Which biaxial strain in the (001) plane gives Al2Pt (antifluorite) the volume per atom I wanted

At what biaxial strain in the (001) plane does Al2Pt (antifluorite) reach a volume per atom of 17.516 Å³, within 0.020 Å³? I worked it out with MACE-MPA-0 calculations in MACE 0.3.16. The only settings I can do runs at are -1, 0, +1 and +2 %.

At 0 % the first calculation gives 17.401 Å³.

So far the value is too low. We know that stretching a crystal usually gives it more volume, so the next setting I tried was +1 %. It gave 17.527 Å³.

This is close enough to 17.516 Å³, so no further runs were needed.